Finding the biaxial strain in the (0001) plane that gives GeSn (R3m) a chosen mean nearest-neighbour distance

Our target is a mean nearest-neighbour distance of 2.650 Å for GeSn (R3m), with a tolerance of 0.001 Å. The setting we vary is the biaxial strain in the (0001) plane, and each run uses PET-MAD-S 1.6 in UPET. Runs are limited to 0, +0.5, +1 and +1.5 %, and no other setting can be chosen.

The first run, at 0 %, gives 2.646 Å.
The next run uses +1 %. It was chosen because the value so far is too low and because stretching a crystal usually moves its atoms apart. The result is 2.653 Å.
A linear estimate based on the last two runs points to about +0.57 %. At +0.5 %, the closest setting available, we obtain 2.650 Å.
Since this is close enough to 2.650 Å, within the tolerance, no further runs are needed. The search took three runs in total.